Finding the right pressure for the lattice parameter a of Tl2CuPb2O6 (I4/mmm)

We looked for the pressure that brings the lattice parameter a of Tl2CuPb2O6 (I4/mmm) to 3.75 Å, with a tolerance of 0.01 Å, using PET-MAD-S 1.6 in UPET. The calculations could be done at 0, 2.5, 5 and 7.5 GPa only.

The first run, at 0 GPa, gives 3.78 Å. So far the value is too high. We know that pressure usually shortens the lattice parameters, so the next step was 5 GPa, which gave 3.72 Å. From a straight line through the last two runs we expect the target at about 2.5 GPa. The nearest setting is 2.5 GPa, giving 3.75 Å. We stopped here, since this result is within the tolerance. In total the search took three runs.